For SrTi2PbO6 (P4/mmm), the pressure is varied until the calculated lattice parameter c equals 7.738 Å within 0.007 Å. All runs use r2SCAN in the unnamed plane-wave code. Calculations are available only at the settings 0, 3, 6, 9 and 12 GPa.

At 0 GPa, the first calculation yields 7.847 Å. It is established that pressure usually shortens the lattice parameters. Since the value so far is too high, the search moved to 3 GPa, where the calculation gave 7.807 Å. A straight line fitted to the previous two runs crosses the target at about 8.2 GPa. The next calculation uses the closest available setting, 9 GPa, and yields 7.735 Å. The result falls within the tolerance, which ends the search after three runs.